## Matching a chosen minimum direct gap within crystals that contain caesium

A minimum direct gap of 3.36 eV, to within 0.08 eV, is wanted from among 8 crystals that contain caesium. The minimum direct gap is worked out in VASP with HSE06, one crystal at a time. Crystal structures were relaxed with PBE before these calculations.

The mean atomic mass of each candidate is already known and is listed below.

```
candidate     structure  mean atomic mass (u)
Cs2CuAsI6         Fm-3m                116.57
Cs2PtI6           Fm-3m                135.81
Cs2CuAsCl6        Fm-3m                 61.70
Cs2CuAsBr6        Fm-3m                 88.37
Cs2LaYZn2Te6       C2/m                115.83
Cs2ScInBr6        Fm-3m                 90.50
CsBr          CsCl type                106.41
Cs2BiAsO4            C2                 76.71
```

Earlier results suggest a rule for crystals that contain caesium. Those with a higher mean atomic mass mostly show a smaller minimum direct gap, and the next candidate is picked accordingly.

The first candidate is Cs2CuAsI6, with a minimum direct gap of 1.44 eV. Too low. The next candidate should have a lower mean atomic mass, so Cs2BiAsO4 (76.71 u) is tried. It gives 3.42 eV. This crystal is the one sought. The search is complete after two runs.